Finding the pressure that gives MnFePdPt (Pmmm) a target density

Runs with SevenNet-0 in SevenNet 0.13.0 are used to find the pressure at which the density of MnFePdPt (Pmmm) equals 13.24 g/cm³ within 0.04 g/cm³. Calculations are available only at the following settings: 0, 2.5, 5 and 10 GPa.

At 5 GPa, the result is 13.00 g/cm³.

The value so far is too low. Since pressure raises the density, the next run moves to 10 GPa, which gives 13.27 g/cm³. That falls within the tolerance, which ends the search. It took two runs in total.